Using VASP with HSE06, 12 crystals that contain selenium are screened one at a time for a longitudinal speed of sound of 3.74 km/s, within 0.09 km/s. From earlier calculations, the volume per atom of each candidate is:

```
candidate     structure  volume per atom (Å³)
AlCuSe2           I-42d                  21.9
Au2Se             Pn-3m                  28.7
Cd2SeS             P3m1                  27.2
Cd4TeSeS2           I-4                  28.6
MgSe        zinc blende                  26.3
Ga2SiSe           I-42d                  23.1
MgCdSe2           P-4m2                  27.6
GaAgSe2           I-42d                  25.1
Ga2CuAgSe4          I-4                  23.6
Mg4Se3S           P-43m                  25.3
Ag2Se             Pn-3m                  30.8
ZrSiSe4        I4_1/amd                  24.7
```

Among crystals that contain selenium, a larger volume per atom has mostly gone with a lower longitudinal speed of sound in earlier results, and the search uses this as a guide. Run 1: MgSe, with 4.73 km/s. The value is above target. A larger volume per atom should help, so Au2Se (volume per atom 28.7 Å³) was run next and gives 2.68 km/s. A straight line through the last two results puts the target at a volume per atom of about 27.5 Å³. Of the remaining candidates, MgCdSe2 comes nearest (27.6 Å³), and it gives 4.04 km/s. That is too high, so a crystal with a larger volume per atom is next: Cd4TeSeS2, with a volume per atom of 28.6 Å³. It gives 3.77 km/s. Target of 3.74 km/s met. This crystal is the one the search was after.